**Progress on finding a wanted maximum zone-centre phonon frequency without LO shift among crystals that contain selenium**

Which of 12 crystals that contain selenium has a maximum zone-centre phonon frequency without LO shift of 183.0 cm⁻¹, within 20.0 cm⁻¹? We calculate the maximum zone-centre phonon frequency without LO shift one candidate at a time with SevenNet-0 in SevenNet.

We already know the mean atomic mass of all candidates, as the following table shows.

```
candidate	mean atomic mass (u)
In6Se7 (P2_1/m)	95.5
Cd2SeSO8 (Amm2)	38.7
Zr2SeN (R-3m)	68.9
Ba2CuSe3 (P-6)	95.9
Zn3HgSe2S2 (P3m1)	77.3
CuPb3Te2Se2 (Pm)	137.3
Ca6SeSO4 (P-3m1)	34.6
CaOsSeO2 (P4/mmm)	68.3
ZrZnCu2Se4 (I-42m)	74.9
Bi2SeO2 (I4/mmm)	105.8
GaInSe3 (P6_3/mmc)	84.3
ZnCd2HgSe4 (P3m1)	100.8
```

For crystals that contain selenium, earlier results show that the maximum zone-centre phonon frequency without LO shift mostly falls as the mean atomic mass rises, with a higher mean atomic mass giving a lower maximum zone-centre phonon frequency without LO shift. This steers the search. First we calculate Zn3HgSe2S2 and obtain 292.1 cm⁻¹. Too high. We therefore turn to GaInSe3, whose mean atomic mass is higher at 84.3 u, and obtain 237.4 cm⁻¹. A linear estimate from the last two results suggests a mean atomic mass of roughly 91.3 u. The closest remaining candidate is In6Se7, with 95.5 u, whose calculation yielded 205.9 cm⁻¹. By linear estimate from the last two results, the target lies near a mean atomic mass of 103.6 u. The closest remaining candidate, Bi2SeO2 at 105.8 u, gives 395.7 cm⁻¹. The result for Bi2SeO2 moves away from the target, against the rule of thumb, so mean atomic mass does not decide everything. We continue the search. We are above the target and move to a higher mean atomic mass: CuPb3Te2Se2, at 137.3 u, yields 173.4 cm⁻¹. With this result the crystal matches 183.0 cm⁻¹, and the search stops after five runs.